Finding a crystal with a target mean nearest-neighbour distance among crystals that contain tin

Our question is which of 12 crystals that contain tin has a mean nearest-neighbour distance of 2.5644 Å, allowing a tolerance of 0.0300 Å. We calculate the mean nearest-neighbour distance with PET-OMat-S in UPET, one candidate after another. Before calculating anything, we collect the known mean atomic mass of every candidate in a table.

\begin{tabular}{lr}
\hline
candidate & mean atomic mass (u) \\
\hline
Co2NiCuSn2 (Immm) & 79.59 \\
ZrHfSn2O8 (P422) & 52.93 \\
Si6SnPb (R3m) & 61.80 \\
Si5GeSn2 (R3m) & 56.31 \\
Nb6AlSn (Pm-3) & 87.89 \\
Si4Sn3C9 (P3m1) & 36.04 \\
Hf5SnN8 (F-43m) & 80.23 \\
Ge3Sn2Se5 (C2/m) & 85.02 \\
LaPdSn (P-62m) & 121.35 \\
Si6Ge7Sn (C2) & 56.83 \\
Sn4SeS7 (R3m) & 64.85 \\
CeNiSn (P6\_3/mmc) & 105.84 \\
\hline
\end{tabular}

A helpful pattern comes from earlier results for crystals that contain tin: when the mean atomic mass is higher, the mean nearest-neighbour distance is mostly larger too. We use this to decide where to look. We begin with CeNiSn, whose mean nearest-neighbour distance comes out as 2.8021 Å. To bring the value down toward the target, we pick a crystal with a lower mean atomic mass, namely Nb6AlSn with 87.89 u. It yields 2.6497 Å. A linear estimate from the last two results gives a mean atomic mass of about 77.84 u. The closest remaining candidate is Co2NiCuSn2, at 79.59 u. The result is 2.5484 Å. With this result we have found the crystal we were after, and no further calculations are needed. In total, the search for 2.5644 Å took three runs.